### Searching crystals that contain silver for a given density

In this exercise I search 10 crystals that contain silver for a density of 6.9 g/cm³, within 0.2 g/cm³, calculating one candidate at a time with PBEsol in the unnamed code. The mean atomic mass of each candidate is already known and listed below.

| candidate | structure | mean atomic mass (u) |
|---|---|---|
| AlAg | P2_1/m | 67.43 |
| InAgAu2Sn2 | Immm | 142.34 |
| Cs2AgAuO2 | Fmmm | 100.44 |
| TiAl2Ag | P-6m2 | 52.43 |
| AgAsSe2 | R-3m | 85.18 |
| Na2Ag2Sb4Se7S | Cm | 83.35 |
| Ag5PS4 | Cmc2_1 | 69.86 |
| NiCu8Ag6Pt | Pm | 88.09 |
| NaCdAgSiS4 | I-4 | 49.95 |
| CuAg4AuSn6 | R-3 | 117.02 |

I choose the candidates using a trend from earlier results: among crystals that contain silver, the density is mostly higher where the mean atomic mass is higher. For InAgAu2Sn2, the first candidate, I get a density of 11.2 g/cm³. Since the value is too high, I move to NiCu8Ag6Pt, whose mean atomic mass is lower at 88.09 u. The result is 10.7 g/cm³. The result is above the target. I therefore choose NaCdAgSiS4, with a lower mean atomic mass of 49.95 u, and get 3.7 g/cm³. From a linear estimate through the last two results, I expect the target near a mean atomic mass of 67.39 u. The closest remaining candidate is AlAg, at 67.43 u. It yields 6.8 g/cm³. With this result I have found the crystal I was looking for.